The aim of this series of runs is to find the pressure at which the lattice parameter a of CdF2 (fluorite) reaches 5.3205 Å, within 0.0070 Å. Each run is a WC calculation in SIESTA. Runs can be carried out at 0, 3, 6, 9 and 12 GPa and at no other settings.

The first run, at 0 GPa, gives 5.3567 Å. The value so far was too high, and since pressure usually shortens the lattice parameters, the search moved to 3 GPa, which gave 5.3211 Å. The result falls within the tolerance around the target 5.3205 Å, which ended the search after two runs.